We want the strain along [001] under uniaxial stress that brings the uniaxial stress of Mg2SiSnN4 (I-4) to 1.218 GPa, with a tolerance of 0.100 GPa. To find it, we run calculations with PET-OMAD-S+D3(BJ) in UPET at several settings. The available settings are limited to -1.6, -0.8, +0.8 and +1.6 %.

We start at -0.8 %. The result is -0.318 GPa. So far the result is too low. Here it helps that more stretching needs more tensile stress. Following that, we move to +1.6 %, which gives 1.224 GPa. That is within the tolerance of the target, so no further runs are needed.